This brief searches 11 crystals that contain mercury for a bulk modulus of 48.76 GPa within 1.00 GPa. Candidates are calculated one by one with PET-OMat-S in UPET 0.3.1.

For each candidate, the volume per atom from earlier calculations is as follows.

```
candidate           volume per atom (Å³)
Be3Hg2Se3S2 (R3m)                   20.8
Be2HgTe2S (P3m1)                    23.7
GaNi5Hg4 (P4/m)                     15.1
Hg4SeS3 (Pmm2)                      27.9
Zn2Hg2SeS3 (P3m1)                   24.3
NaAlHg2S4 (I-42m)                   25.0
MgCu3HgS5 (R3m)                     20.2
HgTe (zinc blende)                  37.1
Mg4HgTe5 (I-4)                      35.0
Mg2HgAs2 (P3m1)                     22.4
MgCdHg2Te3S (Amm2)                  33.3
```

For crystals that contain mercury, earlier data link a larger volume per atom to a lower bulk modulus in most cases, and this steers the selection.

Starting with HgTe, the calculated bulk modulus is 35.80 GPa. The result falls short, so a smaller volume per atom is tried: MgCdHg2Te3S, at 33.3 Å³, gives 36.37 GPa. The last result is too low, so a crystal with a smaller volume per atom comes next: NaAlHg2S4, at 25.0 Å³. It gives 44.77 GPa. By a linear estimate, the target corresponds to a volume per atom of about 21.1 Å³. Of the remaining candidates, Be3Hg2Se3S2 is closest at 20.8 Å³. Its result is 58.74 GPa. A linear estimate from the last two results places the target near a volume per atom of 23.8 Å³. The closest remaining candidate is Be2HgTe2S, at 23.7 Å³, which gives 48.74 GPa. The search ends with this crystal, which meets the target after five runs.